Dependence of the density of TiS2 (CdI2 type) on strain along [1-100] under uniaxial stress

The question addressed is at which strain along [1-100] under uniaxial stress the density of TiS2 (CdI2 type) comes to 3.47 g/cm³, within 0.01 g/cm³. It is answered with PBE+D3(BJ) calculations in the unnamed plane-wave code. No settings other than -2.4, -1.2, 0, +1.2 and +2.4 % can be used for runs.

The search is started at 0 %, where 3.45 g/cm³ is obtained.
Because stretching a crystal usually lowers its density, and the value so far is too low, the search was moved to −1.2 %. A value of 3.47 g/cm³ was found.
This lies within the tolerance of the target, and the search is stopped here.